At which share of Sr replaced by Ca does the lattice parameter c of SrMg2 (P6_3/mmc) reach 10.281 Å, within 0.020 Å? PET-MAD-S 1.6 calculations in UPET answer this. Calculations are available only at the following settings: 0, 25, 50, 75 and 100 %.

Starting at 100 %, the value comes out as 10.183 Å. Because the first setting lay at the limit of the range and the value came out too low, only one side is left to search. The run at 50 % gives 10.352 Å.

A linear estimate from the last two runs points to about 71 %. The closest setting available is 75 %, which gives 10.269 Å. The value falls inside the tolerance around the target, 10.281 Å, and the search ends.

The runs described above are listed below in the order in which they were made.

\begin{tabular}{lr}
\hline
share replaced (\%) & c (Å) \\
\hline
100 & 10.183 \\
50 & 10.352 \\
75 & 10.269 \\
\hline
\end{tabular}